Our candidates are 15 films with (100) faces that contain aluminium. The goal is a work function of 4.0 eV, within 0.1 eV. Each calculation uses PBEsol in GPAW and covers one crystal.

From earlier calculations, each candidate has a known mean nearest-neighbour distance. The table collects them.

```
candidate          crystal structure                     film  mean nearest-neighbour distance (Å)
AlInBAs3(100)                   Imm2                    5.7 Å                                2.311
Li2Al10Cd3(100)                    –   7 Å, Li at the surface                                2.807
Al2BAsP2(100)                  I-4m2                    7.3 Å                                2.185
YAlSi(100)                      Cmcm                    6.0 Å                                2.693
Al3Cu4(100)                     C2/m                    4.2 Å                                2.459
AlBP2(100)                      C2/m                   17.6 Å                                2.005
Ti2Al3Ga3(100)                     –   8 Å, Al at the surface                                2.672
Al2CuAu(100)                  P2_1/m                   18.6 Å                                2.506
SrAl4(100)                    I4/mmm                    8.8 Å                                2.794
ZrAl3(100)                    I4/mmm                    4.0 Å                                2.737
AlIn2Cu3SeO5(100)                  –  14 Å, Se at the surface                                1.942
AlSn2P3(100)                       –  12 Å, Al at the surface                                2.475
Cr2AlB2(100)                    Cmmm                    5.8 Å                                2.000
Hf2Al3(100)                     Fdd2                    7.1 Å                                2.718
NaAlSi(100)                   P4/nmm                   12.3 Å                                2.703
```

To choose, we use what earlier results show for films with (100) faces that contain aluminium. Those with a larger mean nearest-neighbour distance mostly have a smaller work function. First candidate: Al3Cu4(100). Its work function is 4.5 eV. That is too high. So next we pick a crystal with a larger mean nearest-neighbour distance: ZrAl3(100), at 2.737 Å. It gives 4.0 eV. This is the crystal we were looking for.